For Al4SbAs2P (I-4), we look for the biaxial strain in the (001) plane that gives a minimum direct gap of 0.98 eV within 0.01 eV, using PBEsol calculations in Quantum ESPRESSO. We restrict the calculations to the settings 0, +0.8, +1.6 and +2.4 %, since the setup admits no others.

We start at 0 % and obtain 1.00 eV. The first run uses the outermost setting and returns a value that is too high, so every remaining candidate lies on one side of it. The next run uses +1.6 % and gives 0.90 eV. We narrow the range between 0 % and +1.6 % with a run at +0.8 %. It yields 0.98 eV. The result meets the target of 0.98 eV within the tolerance, so the search stops here.